The task: find the biaxial strain in the (111) plane at which the mean nearest-neighbour distance of PbSe (rock salt) comes to 3.102 Å, within 0.001 Å. The runs use PBE in ABINIT. The choice of settings is fixed. Calculations can be done at -1.5, -1, -0.5 and 0 %, and at no other values.

Run one is at 0 %. It yields 3.107 Å. Our value is too high. Because stretching a crystal usually moves its atoms apart, the search moves toward -0.5 %. That run gives 3.102 Å. Close enough. The target of 3.102 Å is reached, and the search ends after two runs.